Biaxial strain in the (0001) plane at which ScInN2 (P3m1) attains the wanted in-plane stress

At which biaxial strain in the (0001) plane does the in-plane stress of ScInN2 (P3m1) come to -3.2 GPa, within 0.3 GPa? This is answered by PBEsol calculations carried out in Quantum ESPRESSO. Results can be obtained at -1.5, -0.75, +0.75 and +1.5 % and at no intermediate or additional settings.

Starting at +1.5 %, the result is 2.7 GPa. It is known that more stretching needs more tensile stress. With the current value too high, +0.75 % was therefore chosen next, and 1.5 GPa was obtained. A linear estimate from the last two runs puts the target near -2.19 %. At -1.5 %, the closest setting available, -3.4 GPa is obtained. Since the target is reached within the tolerance, the search is complete.

For reference, the runs are tabulated below in the order of execution.

\begin{tabular}{lr}
\hline
strain (\%) & in-plane stress (GPa) \\
\hline
1.5 & 2.7 \\
0.75 & 1.5 \\
-1.5 & -3.4 \\
\hline
\end{tabular}